The question addressed here was at which pressure the density of Sr2ZnWO6 (Fm-3m) would equal 6.71 g/cm³ to within 0.02 g/cm³. It was answered with PBE calculations in VASP. The grid of settings comprised 0, 2, 4 and 8 GPa only.

The first run, at 2 GPa, gave 6.74 g/cm³. The run so far had given a value that was too high. The next setting, 0 GPa, was taken on the side indicated because pressure raises the density. It yielded 6.65 g/cm³. The settings 0 GPa and 2 GPa are neighbours, and the target of 6.71 g/cm³ lay between their results. Neither result fell within the tolerance, so the search ended without a match. The closest was 2 GPa at 6.74 g/cm³. A linear estimate between the two put the target near 1.3 GPa.